Which of the crystals of space group Pm has the wanted net spin moment per atom

Calculations with r2SCAN in VASP 6.6.1, done one candidate at a time, were used to find which of 9 crystals of space group Pm has a net spin moment per atom of 1.07 μB, within 0.04 μB. Before these calculations, all crystal structures were relaxed with PBEsol. The density of states near the Fermi level of each candidate is known from earlier calculations:

<table>
<tr><th>candidate</th><th>DOS within 0.2 eV of the Fermi level (states/eV per atom)</th></tr>
<tr><td>CrMoBiSb3</td><td>0.34</td></tr>
<tr><td>Mg2CdCuO4</td><td>0.25</td></tr>
<tr><td>Fe3Co4Pd</td><td>0.70</td></tr>
<tr><td>HfTiCr2N2</td><td>0.32</td></tr>
<tr><td>Fe3CoB4</td><td>0.59</td></tr>
<tr><td>FeCo2Pd5</td><td>0.72</td></tr>
<tr><td>CoIr5Si2Ge</td><td>0.53</td></tr>
<tr><td>MnCo2Pd5</td><td>0.66</td></tr>
<tr><td>MnCo2NiB4</td><td>0.30</td></tr>
</table>

In crystals of space group Pm, the density of states near the Fermi level and net spin moment per atom have mostly moved together in earlier results: a higher density of states near the Fermi level, a larger net spin moment per atom. That is used to pick the next candidate.

Starting with CoIr5Si2Ge, the net spin moment per atom comes out as 0.25 μB. Since the value is too low, a higher density of states near the Fermi level is needed. FeCo2Pd5, with 0.72 states/eV per atom, gives 1.08 μB. This crystal meets the target within the tolerance. Total: two runs.